# Si7Ge3 (Imm2): setting the volume per atom by share of Ge replaced by C

The question is which share of Ge replaced by C brings the volume per atom of Si7Ge3 (Imm2) to 13.665 Å³, within 0.400 Å³. Calculations with PET-OMAD-S in UPET 0.3.1 answer it. The set of possible settings is limited to 0, 33.3, 66.7 and 100 %.

At 66.7 %, the first result is 15.723 Å³. The value exceeds the target. One run cannot show which way to go. A second run at 100 % gives 13.539 Å³. This matches the target within the tolerance. The search ends here. Between the runs, the value 13.665 Å³ would fall at roughly 98.1 %.